## Finding the thickness of a film with (110) faces that gives ScCu (CsCl type) the mean nearest-neighbour distance we want

At what thickness of a film with (110) faces does the mean nearest-neighbour distance of ScCu (CsCl type) reach 2.694 Å, to within 0.004 Å? In this example we answer that question with SevenNet-l3i5 calculations in SevenNet. Runs are possible at 4.6, 9.2, 13.8 and 18.5 Å, and at no other settings in between or beyond these.

The first run, at 9.2 Å, gives 2.652 Å. The value is too low, but with only one run we do not yet know which direction to take. A second run at 18.5 Å gives 2.696 Å. That falls within the tolerance, and the search is complete.